Calculations with PBEsol in the unnamed plane-wave code are used to find the biaxial strain in the (11-20) plane at which the in-plane stress of InSn (NiAs type) comes to 0.19 GPa, to within 0.04 GPa. Calculations are available only at -1, -0.5, +0.5 and +1 %.

At -1 %, the starting point, the calculation gives -0.41 GPa.
Because more stretching needs more tensile stress, a value that is too low points to +0.5 % as the next setting. This run gives 0.18 GPa.
This is within the tolerance of the target, and the search ends here.